## A target band gap among crystals that contain boron

Which of the 8 crystals that contain boron has a band gap of 1.3 eV, within 0.2 eV? We calculate the band gap of one candidate after another with HSE06 in VASP. Each candidate's mean atomic mass is known already. These values are listed below.

```
candidate,mean atomic mass (u)
BP (zinc blende),20.9
Sc3BN4 (P3m1),25.2
Ga3BAs4 (Amm2),65.0
BN (zinc blende),12.4
BN (Fmm2),12.4
GaBAs2 (I-42d),57.6
GaBAs2 (P-4m2),57.6
Ga2BAs3 (P3m1),62.5
```

Earlier results for crystals that contain boron show that those with a higher mean atomic mass mostly have a smaller band gap, and we use this to guide the choice of the next candidate.

BN (Fmm2) is calculated first, and its band gap is 4.7 eV. Since the result is above the target, we turn to a crystal with a higher mean atomic mass, namely GaBAs2 (P-4m2) (57.6 u). It gives 1.2 eV. This crystal satisfies the target of 1.3 eV, which ends the search.